We require the share of Pt replaced by Ni that brings the mean nearest-neighbour distance of PdPtSi (Amm2) to 2.387 Å (tolerance 0.005 Å). Runs were made with VASP at the PBEsol level. Runs are limited to 0, 33.3, 66.7 and 100 %, and no intermediate settings are available.

The initial run was made at 100 % and gave 2.339 Å. Because the first setting was at the edge of the range and its value was too low, the remaining settings all lie in one direction. 66.7 % follows and returns 2.387 Å. That is close enough to the target, and the search stops at this point.